# Which of the films that contain tin has the wanted band gap

Goal: a band gap of 3.0 eV, with a tolerance of 0.1 eV. Candidates: 13 films that contain tin. Method: r2SCAN in the unnamed code, one crystal per run.

Candidates and their mean nearest-neighbour distance, from earlier calculations:

| candidate | crystal structure | film | mean nearest-neighbour distance (Å) |
|---|---|---|---|
| NiIrSn4(101) | P4/mmm | 7.2 Å | 2.68 |
| Ba2Sn3O8(110) | C2/m | 17.1 Å | 2.13 |
| SnSiO4(100) | I-4 | 10.5 Å | 1.68 |
| NiAg2Sn(100) | Pmn2_1 | 6.8 Å | 2.72 |
| InAuSn(110) | C2/m | 10.7 Å | 2.76 |
| GeSnO4(001) | P2_1/c | 5.1 Å | 1.85 |
| CoSn2(101) | I4/mcm | 6.1 Å | 2.58 |
| Li2SnN2(11-20) | P-3m1 | 8.1 Å | 2.06 |
| SiGeSnN4(010) | P2_1/m | 6.3 Å | 1.76 |
| ScAuSn(110) | half-Heusler | 11.5 Å | 2.76 |
| Ca2SnO4(100) | Pbam | 5.7 Å | 2.11 |
| Zn2GeSnAs4(100) | I-4 | 11.5 Å | 2.45 |
| Cu3Sn(0001) | P6_3/mmc | 4.3 Å | 2.58 |

The choice rests on earlier results for films that contain tin. There, the band gap is mostly smaller where the mean nearest-neighbour distance is larger.

NiAg2Sn(100) comes first, with a band gap of 0.0 eV. To bring the value up, the next candidate has a smaller mean nearest-neighbour distance: SiGeSnN4(010) (1.76 Å). It returns 1.0 eV. The last result is below the target, so the search moves to a smaller mean nearest-neighbour distance. SnSiO4(100), with 1.68 Å, gives 3.0 eV. Done in three runs: this crystal is the one that was looked for.